Matching a required ionisation energy within films with (110) faces

The search covers 11 films with (110) faces. Ionisation energy is calculated successively with LDA in SIESTA until a value within 0.200 eV of 4.951 eV is found. Input structures: relaxed with PBEsol.

Table: band gap per candidate, from earlier calculations.

```
candidate        crystal structure                     film  band gap (eV)
MgSiN2(110)                      –  10 Å, Mg at the surface            2.7
Pb2SeS(110)                 P4/mmm                    6.0 Å            1.3
MgF2(110)                   rutile                   16.4 Å            5.7
Mg3HF5(110)                      –   10 Å, H at the surface            3.3
Na2PS3(110)                   C2/m                   11.1 Å            2.7
SiO2(110)                   rutile                    5.9 Å            4.0
Mg2HgSi3N6(110)                  –  10 Å, Hg at the surface            2.3
TlCuSe2(110)                 I-42d                    4.1 Å            0.3
NaSi2N3(110)                Cmc2_1                    4.8 Å            3.0
C(110)                     diamond          5.0 Å, H-capped            3.0
CsKSiF6(110)                 F-43m                   12.1 Å            6.8
```

For films with (110) faces, earlier results indicate that the ionisation energy is mostly higher where the band gap is larger. Candidates are selected accordingly.

First calculated: Mg3HF5(110), with an ionisation energy of 5.864 eV.

Above target. A candidate with a smaller band gap is taken: Mg2HgSi3N6(110), band gap = 2.3 eV, giving 5.513 eV.

Fitting a straight line to the last two points gives a band gap of about 0.7 eV. TlCuSe2(110), at 0.3 eV, is the nearest match left. It yields 5.066 eV.

This crystal fits the search, which ends after three runs.